Which of 10 crystals of three elements has a shear modulus of 52 GPa, within 2 GPa? To answer this, the shear modulus of one candidate after another is calculated with MACE-MPA-0 in MACE.

Previous calculations supply the volume per atom of all candidates, as shown in the table below.

| candidate | volume per atom (Å³) |
|---|---|
| Fe3Ni8Pt (C2/m) | 11.65 |
| Li2PbO3 (Cmc2_1) | 12.99 |
| ScZrAl (P3m1) | 20.71 |
| TiNiGe (P4/nmm) | 14.16 |
| LiInSi (half-Heusler) | 20.39 |
| TiAlN2 (P-4m2) | 11.26 |
| MgCu4P2 (P4_2/mnm) | 13.82 |
| GaAlSb2 (Pmc2_1) | 29.81 |
| Ge3SnTe4 (C2/m) | 28.40 |
| NiAgPt2 (P4/mmm) | 14.96 |

The search is guided by a trend seen in earlier results for crystals of three elements, where a larger volume per atom mostly comes with a lower shear modulus. Starting with GaAlSb2, we obtain 26 GPa. To raise the value toward the target, we move to a smaller volume per atom with ScZrAl, whose volume per atom is 20.71 Å³. Its result is 52 GPa. Its result matches the target of 52 GPa within the tolerance, so the search stops after two runs with this crystal.